Among 14 films that contain sulfur, we search for one with an electron affinity of 4.692 eV, within 0.070 eV. Candidates are calculated one at a time with PBE+D3(BJ) in CP2K. Before the calculations, each structure was relaxed with PBEsol.

Each candidate's band gap, as obtained in earlier calculations, is given in the table.

| candidate | crystal structure | film | band gap (eV) |
|---|---|---|---|
| CuAsS(010) | Pnma | 5.6 Å | 0.9 |
| Zn3TeSeS(11-20) | P3m1 | 4.0 Å | 2.8 |
| AlGaS3(010) | Cm | 5.4 Å | 1.7 |
| CdZnS2(11-20) | R3m | 3.9 Å | 2.4 |
| AgGaS2(110) | I-42d | 6.0 Å | 1.9 |
| Mg3Se2S(100) | I-4m2 | 4.1 Å | 3.3 |
| AgBi2S3Br(010) | P2_1/m | 8.0 Å | 0.9 |
| Zn3HgS4(11-20) | P3m1 | 5.8 Å | 2.2 |
| GaCu2BS4(100) | I-4 | 5.1 Å | 0.9 |
| LiGaS2(100) | Pna2_1 | 6.5 Å | 2.5 |
| CuSbS2(100) | Pnma | 12.0 Å | 0.3 |
| ZnSiCS(11-20) | R3m | 8.2 Å | 0.8 |
| Zn2SeS(010) | Pmc2_1 | 6.7 Å | 1.9 |
| In2S3(0001) | R-3c | 8.8 Å | 1.8 |

Earlier results for films that contain sulfur show that those with a larger band gap mostly have a smaller electron affinity, which guides the choice.

We start with AlGaS3(010), which gives 4.023 eV. This is too low, so a crystal with a smaller band gap is next: ZnSiCS(11-20), at 0.8 eV. It gives 3.947 eV. ZnSiCS(11-20) takes the result further from the target, contrary to expectation from its band gap. Other factors matter, and the search continues. To raise the result, CuSbS2(100) is chosen for its smaller band gap of 0.3 eV. It gives 4.743 eV. The result is within tolerance, and the search ends with this crystal after three runs.